The question is at which pressure the Poisson's ratio of PbSe (rock salt) reaches 0.335, within 0.003. Calculations with PET-OMAD-S in UPET answer it. Runs are possible only at the following settings: 0, 2, 4, 6 and 8 GPa.

The first setting is 6 GPa. It yields 0.351. This value is too high. One run does not show which way to go. A second run is therefore made at 2 GPa. It gives 0.321. By a straight line through the last two points, the target lies near 3.9 GPa. 4 GPa is the nearest setting available. It yields 0.336. The tolerance is met. The search concludes with three runs in total.